Using the unnamed code with HSE06, candidates among 10 crystals of space group I4/mmm are calculated one by one until one has a density of 18.95 g/cm³, within 0.30 g/cm³. Already available for all candidates is the mean atomic mass:

| candidate | mean atomic mass (u) |
|---|---|
| PdPt3 | 172.91 |
| MoGe2 | 80.40 |
| Ba2GeO4 | 58.76 |
| Ni4Sn2BiSb | 100.37 |
| Pd8Mo | 105.26 |
| Hf2TiC3 | 73.48 |
| Hf4CN3 | 96.00 |
| Cu3Ag | 74.63 |
| Ti4CN3 | 30.69 |
| AlRu7 | 91.81 |

For crystals of space group I4/mmm, earlier results link a higher mean atomic mass with a higher density in most cases. Candidates are picked with this in mind. The first calculation, for Ba2GeO4, gives 6.61 g/cm³. The result is below target. Next comes Pd8Mo, whose mean atomic mass is higher at 105.26 u, and it gives 11.82 g/cm³. Drawing a straight line through the two latest points gives a mean atomic mass of roughly 168.90 u. PdPt3, with 172.91 u, is nearest and yields 19.12 g/cm³. Close enough to 18.95 g/cm³, so this crystal is the answer. Stopped after three runs.